# NaYSe2 (R-3m): adjusting biaxial strain in the (0001) plane to reach a given volume per atom

This entry determines, by PET-OMAD-S calculations in UPET, the biaxial strain in the (0001) plane at which NaYSe2 (R-3m) attains a volume per atom of 24.63 Å³ within 0.05 Å³. Calculations can be done at -2.4, -1.6, -0.8 and 0 % and at no other settings.

Beginning with 0 %, I get 24.96 Å³. The value so far is too high. Since stretching a crystal usually gives it more volume, I move to -0.8 %, which gives 24.72 Å³. The direction was right but the step too short. At -2.4 %, further on, the result is 24.24 Å³. The results at -2.4 % and -0.8 % fall on either side of the target. A run at -1.6 %, in between, gives 24.48 Å³. I end the search without a match. Between -1.6 % and -0.8 %, two neighbouring settings, the result passes 24.63 Å³, yet both fall outside the tolerance. Of the two, -0.8 % comes closest with 24.72 Å³. Interpolating linearly, I place the target at about -1.10 %.